# Screening crystals that contain oxygen for a wanted volume per atom

Among 8 crystals that contain oxygen, we search for one with a volume per atom of 13.214 Å³ within 0.200 Å³, calculating each candidate separately with PBEsol in Quantum ESPRESSO 7.5. For every candidate, the mean atomic mass is known beforehand, as shown below.

```
candidate          mean atomic mass (u)
SiGe3O8 (R-3)                     31.16
LiAu7O4 (C2/m)                   120.81
In2CdGeO6 (P-6m2)                 51.07
ZrTi2Pb3O9 (Pm)                   63.50
CsSO2F (Pnma)                     43.19
Ni2SeO (P4/mmm)                   53.09
AgAuO2 (P-3m1)                    84.21
KNbO2 (P6_3/mmc)                  41.00
```

For crystals that contain oxygen, earlier results show that a higher mean atomic mass mostly goes with a larger volume per atom, and the choice of candidates followed this trend.

In2CdGeO6 is calculated first, with a result of 13.003 Å³. Since the value is too low, the next candidate is Ni2SeO, with a higher mean atomic mass of 53.09 u. Its result is 12.054 Å³. The result for Ni2SeO moved away from the target, against the rule of thumb, so the mean atomic mass is not all that counts. The search continues. Since the value is too low, the next candidate is ZrTi2Pb3O9, with a higher mean atomic mass of 63.50 u. Its result is 13.192 Å³. The search stopped here, since this crystal gives the required value within the tolerance.